## Selection of a crystal with a required band gap from crystals that contain silicon

The question addressed here is which of 9 crystals that contain silicon reaches a band gap of 2.30 eV, with a tolerance of 0.20 eV. It is answered by calculating the band gap with BEEF-vdW in VASP, candidate by candidate. The crystal structures had been relaxed with HSE06 before these calculations were performed. The following table lists the candidates together with their mean atomic mass, which is already known.

```
candidate      structure  mean atomic mass (u)
Ti3SiO8             P3m1                  25.0
Si3GeC4               Cm                  25.6
Sr3SiO              Pnma                  61.4
Ag2HgSiTeSe2O         Cm                  93.2
TiSiO4            P6_3mc                  23.3
TiSi3O8             P3m1                  21.7
Ag2HgSiSe3O           Cm                  87.2
Ag2HgSiTe2SeO         Cm                  99.3
SiGe3C4               Cm                  36.8
```

Earlier results for crystals that contain silicon show that those with a higher mean atomic mass mostly have a smaller band gap. This trend guides the choice of the next candidate.

For the first candidate, Ag2HgSiSe3O, the calculation yields 0.31 eV. Too low. The search turns to SiGe3C4, whose mean atomic mass of 36.8 u is lower, and finds 2.19 eV. This lies within the tolerance around the target of 2.30 eV, so this crystal is the one sought. The search required two runs.